We seek the biaxial strain in the (001) plane that brings the density of V2Al (P4_2/mnm) to 5.333 g/cm³, within 0.010 g/cm³, using PBE calculations in the unnamed code. The admissible settings are -3.6, -2.4, -1.2 and 0 %, and no others.

Starting at 0 %: 5.101 g/cm³. The value so far is too low. Since stretching a crystal usually lowers its density, the next setting is -2.4 %, on the side this indicates. It gives 5.252 g/cm³. The linear estimate is about -3.7 %, and the nearest setting available is -3.6 %. It gives 5.329 g/cm³. The target is 5.333 g/cm³, and this result is within the tolerance. Total: three runs.